### Determination of the share of Se replaced by S that sets the effective hole mass of As2Se3 (single layer)

Question: at which share of Se replaced by S does the effective hole mass of As2Se3 (single layer) reach 0.63 mₑ, within 0.01 mₑ? Calculations with PBEsol in GPAW are used to answer it. Only the settings 0, 33.3, 50, 83.3 and 100 % are accessible to the calculations.

The first run, at 50 %, gives 0.51 mₑ. Since the value is too low and its dependence on the setting is not yet known, a second run is made at 0 %. It gives 0.37 mₑ. A straight line through the two latest results gives about 93 %. The nearest setting that can be used is 100 %. It gives 0.62 mₑ. That lies within the tolerance, so no further run is needed. Total: three runs.